Searching crystals that contain tin for a wanted longitudinal speed of sound

The search covers 11 crystals that contain tin. Target: a longitudinal speed of sound of 5.50 km/s, within 0.10 km/s. Each run is one AM05 calculation in SIESTA for one candidate. Earlier calculations give the mean nearest-neighbour distance of each candidate:

| candidate | mean nearest-neighbour distance (Å) |
|---|---|
| SnTe (rock salt) | 3.17 |
| MgSnN2 (R3m) | 2.07 |
| MgSn2Bi2 (R-3m) | 3.07 |
| Ba2ZrSnO6 (P4/mmm) | 2.26 |
| NaSn3 (Cu3Au type) | 3.33 |
| ZnCdSn2O6 (R3) | 2.08 |
| HfRu2Sn (Heusler) | 2.76 |
| LiAlSn (half-Heusler) | 2.78 |
| SnSb (rock salt) | 3.06 |
| Ba6GeSnO2 (Fm-3m) | 2.92 |
| FeRu2Sn (Heusler) | 2.67 |

In crystals that contain tin, mean nearest-neighbour distance and longitudinal speed of sound mostly move in opposite directions: a larger mean nearest-neighbour distance goes with a lower longitudinal speed of sound. Earlier results show this, and we use it here.

1. The first candidate is LiAlSn. Its longitudinal speed of sound comes out at 4.90 km/s.
2. Below the target. Next candidate: FeRu2Sn, with a smaller mean nearest-neighbour distance of 2.67 Å. Result: 5.72 km/s.
3. A straight line through the last two results reaches the target at a mean nearest-neighbour distance near 2.70 Å. The closest candidate still left is HfRu2Sn (2.76 Å), which gives 5.46 km/s.

That matches the target. The search stops here.